Crystals that contain carbon screened for a target mean nearest-neighbour distance

From a set of 14 crystals that contain carbon, a crystal with a mean nearest-neighbour distance of 1.47 Å (tolerance 0.01 Å) is sought. The calculations are carried out with PET-OMat-S in UPET, for one candidate at a time.

The mean atomic mass of each candidate is already known and is listed below.

| candidate | mean atomic mass (u) |
|---|---|
| Si4Ge3C (P-43m) | 42.78 |
| Ta5NbC3N3 (Imm2) | 89.64 |
| Ta3CrCN3 (Pm) | 81.11 |
| VGaC2 (P6_3mc) | 36.17 |
| Y2Re4GeSnC2 (Amm2) | 113.80 |
| Tl4C3 (R-3m) | 121.94 |
| Hf2Ti2CN3 (R3m) | 63.34 |
| Nb3VC2N2 (Cm) | 47.71 |
| Ta4PtSnC4 (P3m1) | 108.56 |
| Ta2CN (Imm2) | 96.98 |
| LiVC2O6 (R32) | 17.79 |
| Hf2Nb4B3C2 (C2) | 71.37 |
| Si2Ge2SnC (Cm) | 55.36 |
| Y2H2C (I-4m2) | 38.37 |

In earlier results for crystals that contain carbon, those with a higher mean atomic mass have, for the most part, a larger mean nearest-neighbour distance. The selection of candidates takes this into account. The initial calculation, for Tl4C3, returns 2.35 Å. With the value too high, LiVC2O6 is chosen next for its lower mean atomic mass of 17.79 u. The calculation returns 1.47 Å. With this result inside the tolerance, the crystal sought has been found after two runs.